Here the aim was a net spin moment per atom of 0.47 μB, within 0.04 μB, among 12 crystals that contain iron. Each candidate was calculated in turn at the r2SCAN+rVV10 level in VASP 6.6.1. Structural relaxation had been carried out beforehand with rev-vdW-DF2. Below, the candidates are listed together with their density of states near the Fermi level, taken from earlier calculations.

| candidate | structure | DOS within 0.2 eV of the Fermi level (states/eV per atom) |
|---|---|---|
| FeCuI4 | Cm | 0.703 |
| FeAgH4 | Cmmm | 0.466 |
| Fe2PCl | P4mm | 0.524 |
| FeI2 | CdI2 type | 0.888 |
| CrFeCl4 | Cm | 0.486 |
| FeNiTeSe | Pmm2 | 0.961 |
| La2AlFeO6 | Pmmm | 0.110 |
| Ti2AlFeO6 | Pmm2 | 0.522 |
| FeCl2 | P-3m1 | 0.698 |
| FeSe | wurtzite | 0.901 |
| FeCuO4 | Amm2 | 0.515 |
| MnFeTeSe | Pmm2 | 0.546 |

The choice of the next candidate was based on earlier results for crystals that contain iron, in which a higher density of states near the Fermi level mostly accompanies a larger net spin moment per atom.

The first candidate, Fe2PCl, gives a net spin moment per atom of 1.30 μB. Next, La2AlFeO6 was chosen for its lower density of states near the Fermi level of 0.110 states/eV per atom, since the previous value was too high. It yields 0.45 μB. No other candidates were needed, because this crystal meets the target of 0.47 μB within the tolerance.